The task is to find the biaxial strain in the (100) plane at which HfTi5N6 (C2/m) has an in-plane stress of 13.684 GPa, give or take 2.000 GPa. We use r2SCAN in VASP 6.6.1 and try one setting after another. Only -2.4, -1.2, +1.2 and +2.4 % are available as settings for the runs, and any answer must be chosen from among them.

The first run is made at -2.4 % and gives a value of -18.997 GPa.
With a value that is too low, we can use what physics tells us to pick the next setting. In this case more stretching needs more tensile stress, which points toward +1.2 %, and that setting gives 7.223 GPa.
From a linear estimate based on the latest two runs, the target should be reached at about +2.1 %. We choose +2.4 % as the nearest setting and obtain 13.276 GPa.
This is close enough to 13.684 GPa to count as a match, so no further runs are needed. In total we made three runs.